Which of these 11 point defects in crystals that contain indium has a change in volume per atom of −4.33 %, within 0.30 %? We find out by calculating one candidate after another with WC in GPAW 26.7.0.

Earlier calculations give the distance to the site's neighbours for each candidate, as follows.

| candidate | crystal structure | defect | mean distance to neighbours (Å) |
|---|---|---|---|
| Ga3In3As5P | Pmm2 | Sn-doped, cell of 24 atoms | 2.61 |
| InP | rock salt | 25% Fe | 2.68 |
| AlInAs2 | P-3m1 | 25% Sn | 3.08 |
| InAs | R-3m | 25% Sn, +0.8% biaxial strain in the (111) plane | 2.84 |
| In3Pd2 | P-3m1 | 11.1% Pb | 2.82 |
| In2CdO4 | spinel | 25% Ga | 2.05 |
| GaInSb2 | P3m1 | 25% Se | 2.64 |
| Ga2InAs2P | P3m1 | 12.5% Se | 2.65 |
| Ga3InN4 | P3m1 | 6.25% O | 2.06 |
| LuInAu2 | Heusler | 25% Al | 2.84 |
| InSb | I-4m2 | 25% Pb, +1.5% biaxial strain in the (001) plane | 2.97 |

The choice is guided by earlier results for point defects in crystals that contain indium, in which a larger distance to the site's neighbours mostly meant a larger change in volume per atom. We start with InAs with 25% Sn, which gives 0.52 %. Too high. So next a crystal with a smaller distance to the site's neighbours: Sn-doped Ga3In3As5P, whose distance to the site's neighbours is 2.61 Å. It gives 1.19 %. Sn-doped Ga3In3As5P went the wrong way, against the rule of thumb. The distance to the site's neighbours does not decide everything. We continue. Since that is too high, we pick a crystal with a smaller distance to the site's neighbours, namely Ga3InN4 with 6.25% O at 2.06 Å. It gives 0.86 %. Above target. Next is In2CdO4 with 25% Ga, with a smaller distance to the site's neighbours of 2.05 Å. Result: −4.31 %. That matches the target of −4.33 %, so this crystal is the one, found after four runs.